Picking a crystal with a given band gap from crystals of space group Pna2_1 that contain nitrogen

We are looking for a crystal among 10 crystals of space group Pna2_1 that contain nitrogen with a band gap of 5.861 eV, give or take 0.100 eV. Each candidate is calculated in turn with r2SCAN in the unnamed plane-wave code. Here are the candidates with their known mean atomic mass:

<table>
<tr><th>candidate</th><th>mean atomic mass (u)</th></tr>
<tr><td>MgGeN2</td><td>31</td></tr>
<tr><td>MnSiN2</td><td>28</td></tr>
<tr><td>ZnSiN2</td><td>30</td></tr>
<tr><td>ZnSnN2</td><td>53</td></tr>
<tr><td>CdGeN2</td><td>53</td></tr>
<tr><td>CdSiN2</td><td>42</td></tr>
<tr><td>MgSiN2</td><td>20</td></tr>
<tr><td>ScAlN2</td><td>25</td></tr>
<tr><td>BeSiN2</td><td>16</td></tr>
<tr><td>ZnGeN2</td><td>42</td></tr>
</table>

To choose among the candidates, we lean on earlier results for crystals of space group Pna2_1 that contain nitrogen. In those, a higher mean atomic mass mostly came with a smaller band gap.

The first candidate, CdSiN2, gives 1.986 eV. That is too low. The next candidate, BeSiN2, has a lower mean atomic mass (16 u) and gives 5.802 eV. The result falls inside the tolerance, so this crystal is the one we were after.